## A hunt through crystals that contain cadmium for a given shear modulus

There are 11 crystals that contain cadmium to choose from. We want one with a shear modulus of 15 GPa, give or take 1 GPa. Each candidate is calculated in turn with PET-OMat-S+D3(BJ) in UPET.

Earlier calculations give the mean nearest-neighbour distance of each candidate. The table lists them.

| candidate | structure | mean nearest-neighbour distance (Å) |
|---|---|---|
| CdHgS2 | P3m1 | 2.5475 |
| MgCd6Hg5Te6S6 | P31m | 2.6302 |
| CdO | zinc blende | 2.2139 |
| CdHgI4 | P-4m2 | 2.8281 |
| CdCu2SiTe4 | Aem2 | 2.5756 |
| ZnCdCl4 | C2/m | 2.5126 |
| CdSCl | P2_1/m | 2.5144 |
| ZnCdSe2 | R3m | 2.5033 |
| CdSiN2 | R3m | 1.8368 |
| Cd4Te2SeS | R3m | 2.6694 |
| MgCdSn2P4 | I-4 | 2.5223 |

The choice follows a trend seen in earlier results for crystals that contain cadmium. In these crystals, the shear modulus mostly falls as the mean nearest-neighbour distance rises. A larger mean nearest-neighbour distance usually means a lower shear modulus. CdO comes first. It gives 17 GPa. That is too high. So the next crystal should have a larger mean nearest-neighbour distance. We pick ZnCdSe2, with 2.5033 Å. It gives 19 GPa. The rule of thumb fails for ZnCdSe2. Its result lies further off. Clearly the mean nearest-neighbour distance is not the only factor, so the search goes on. To bring the value down, we need a larger mean nearest-neighbour distance. CdHgS2 has 2.5475 Å and gives 15 GPa. That matches the target of 15 GPa. The search ends here, after three runs.